# Crystals of space group P3_212 selected by lattice parameter c

Calculations with PET-OMat-S in UPET 0.3.1, carried out for one candidate at a time, are used to find which of 9 crystals of space group P3_212 has a lattice parameter c of 6.7096 Å within 0.0200 Å. For each candidate, the mean atomic mass is available in advance:

```
candidate  mean atomic mass (u)
HfTaSi                   129.17
AlMoSi                    50.34
TaGaSi                    92.92
TaSiSn                   109.25
TaSiAs                    94.65
TaSiGe                    93.89
TiTaSi                    85.63
TaSiC                     73.68
AlMoGe                    65.19
```

Among crystals of space group P3_212, a higher mean atomic mass has in earlier results mostly gone together with a larger lattice parameter c, and the selection follows this relation.

For the first candidate, TaGaSi, the calculation gives 6.6822 Å. As the result falls short of the target, the next candidate has a higher mean atomic mass. This is TaSiAs, at 94.65 u, which gives 6.7832 Å. This is too high, so a crystal with a lower mean atomic mass is taken next: TaSiGe, whose mean atomic mass is 93.89 u. It gives 6.7040 Å. After three runs, the search ends with TaSiGe, whose value of 6.7040 Å meets the target.